Finding a crystal with a wanted transverse speed of sound among crystals of three elements

Among 12 crystals of three elements, I looked for one with a transverse speed of sound of 3.547 km/s, within 0.080 km/s, calculating the transverse speed of sound with PET-OMAD-S in UPET for one candidate at a time. The known values of mean atomic mass for the candidates are these:

| candidate | structure | mean atomic mass (u) |
|---|---|---|
| VMo2B6 | R-3m | 34.19 |
| Ti2TaW3 | P3m1 | 138.03 |
| BaZrS3 | Pnma | 64.95 |
| Ag5Br2Cl3 | Immm | 80.55 |
| LiLa2Ag3 | R-3m | 101.39 |
| GaInN2 | Pmc2_1 | 53.14 |
| Al3InP4 | R3m | 39.96 |
| Ta5VC6 | P-3m1 | 85.65 |
| La4TeS3 | Pm-3m | 97.43 |
| NbWMo2 | Cmmm | 117.16 |
| AlInP2 | P-4m2 | 50.94 |
| Co3NiSi8 | Pm-3m | 38.35 |

Among crystals of three elements, a higher mean atomic mass has mostly gone together with a lower transverse speed of sound in earlier results, and this guided the search.

The first candidate was NbWMo2, for which the transverse speed of sound came out as 2.650 km/s.

To bring the value up, the next crystal needed a lower mean atomic mass. I took Ta5VC6, with 85.65 u, and the result was 3.495 km/s.

This is the crystal sought. The search took two runs in total.